Using PBE in VASP 6.6.1, runs on InP (zinc blende) are made at several values of thickness of a film with (110) faces until the minimum direct gap comes to 0.952 eV, within 0.040 eV. All calculations start from geometries relaxed with PBEsol. The accessible settings are limited to 4.2, 10.4, 16.6 and 22.9 Å, and the answer is therefore confined to these values.

A first calculation was made at 4.2 Å. It gave 1.871 eV. Because the first run was made at the extreme setting and its result was too high, the search can proceed in one direction only. The run at 10.4 Å followed and gave 1.180 eV.

Since the last step did not go far enough, 16.6 Å was tried next. The result was 1.042 eV. The change was in the right direction but insufficient, so the setting was moved further, to 22.9 Å. It gave 0.951 eV. This result falls within the accepted tolerance around the target of 0.952 eV. No further setting was tested.